# Selecting a crystal from crystals that contain tellurium by its band gap

Which of 11 crystals that contain tellurium has a band gap of 2.964 eV, to within 0.100 eV? To answer this, the band gap is calculated candidate by candidate with GLLB-SC, using GPAW. As a preliminary step, the crystal structures had been relaxed with LDA, and these structures were then used unchanged. The candidates are listed below together with their mean atomic mass, which is known beforehand.

\begin{tabular}{lrr}
\hline
candidate & structure & mean atomic mass (u) \\
\hline
Cd5HgTe6 & P3m1 & 127 \\
BeTe & zinc blende & 68 \\
Sc2GeTe3Se & Imm2 & 89 \\
Zn5CdTe6 & C222 & 100 \\
Zn5CdTeSe3S2 & Cm & 72 \\
K2Te & P6\_3/mmc & 69 \\
Ge5Te4S & Cm & 91 \\
ZnCd3TeSe2S & Cm & 90 \\
Cd6TeSe5 & R3 & 100 \\
MgCdTe2 & P3m1 & 98 \\
Bi2Sb2Te5Se & P1 & 138 \\
\hline
\end{tabular}

Among crystals that contain tellurium, a higher mean atomic mass has in earlier results mostly gone together with a smaller band gap. The search uses this to decide which candidate to try.

The search starts with Zn5CdTeSe3S2, whose band gap is calculated to be 1.594 eV. This is too low, so the next candidate should have a lower mean atomic mass. We choose BeTe, whose mean atomic mass is 68 u, and obtain 2.977 eV. This lies within the tolerance around the target of 2.964 eV, so this crystal is the one sought, found after two runs.